Calculations with MACE-MPA-0 in MACE 0.3.16 are used to answer one question: at which strain along [001] under uniaxial stress does NiWPb2O6 (Fm-3m) reach a volume per atom of 13.045 Å³, within 0.009 Å³? Not every setting can be computed. The runs are limited to -2, -1, 0, +1 and +2 %.

We start at +1 %. The result is 13.114 Å³. Here the result is too high. Since stretching a crystal usually gives it more volume, we can tell where to look rather than guess. The next run uses -1 %, and it yields 13.018 Å³.

Drawing a straight line through the last two results, we expect the target near -0.4 %. We run at 0 %, the closest setting available, and obtain 13.064 Å³. The settings -1 % and 0 % are neighbours, and the target of 13.045 Å³ lies between their results. Neither result is within the tolerance, though. The closest is 0 %, with 13.064 Å³. A straight line between the two results reaches the target at about -0.4 %.